## Finding the strain along [11-20] under uniaxial stress that gives Ge (P6_3/mmc) the wanted mean nearest-neighbour distance

The question here is at which strain along [11-20] under uniaxial stress the mean nearest-neighbour distance of Ge (P6_3/mmc) reaches 2.449 Å, within 0.001 Å. I answer it with calculations using PET-OMAD-S in UPET. Runs are possible only at the following settings: -2.25, -1.5, -0.75 and 0 %.

At 0 % the result is 2.451 Å. So far the result is too high. It is known that stretching a crystal usually moves its atoms apart. That points to −1.5 % as the next setting, and it gives 2.439 Å.

The results at −1.5 % and 0 % bracket the target. A run at −0.75 %, between the two, gives 2.445 Å. The search ends without a match. The target of 2.449 Å lies between the results of −0.75 % and 0 %, which are neighbours among the available settings, yet both fall outside the tolerance. 0 % comes closest, at 2.451 Å. Interpolating linearly between the two gives about −0.25 % for the target.